This section shows how the thickness of a film with (110) faces needed for a band gap of 1.15 eV in CdTe (zinc blende) can be found by calculation. We accept a deviation of 0.01 eV and use LDA in GPAW 26.7.0. It should be kept in mind that runs are possible at 6.8, 9.1, 11.3 and 13.6 Å and at no other settings.

We begin at 6.8 Å and obtain 1.44 eV. Since the first run sat at the edge of the available settings and its value was too high, the remaining settings all lie on one side. Of these, 9.1 Å is tried next and gives 1.37 eV.

The last step went in the right direction but not far enough, so we go further, to 13.6 Å. This gives 1.15 eV. The value agrees with the target of 1.15 eV within the tolerance, which concludes the search after three runs.